For PdPtGe2 (Pmc2_1), the share of Ge replaced by Si giving a lattice parameter b of 6.216 Å within 0.005 Å is located with MACE-MPA-0 calculations in MACE 0.3.16. Computations were restricted to 0, 25, 50, 75 and 100 %.

Starting at 100 %, the result is 6.173 Å. The first run used an extreme setting and gave a value below the target, so only settings on one side remain. The next is 50 %, which gives 6.242 Å. A straight line through the last two runs reaches the target at about 69 %. The nearest available setting, 75 %, gives 6.213 Å. This is within tolerance of the target, and the search ends.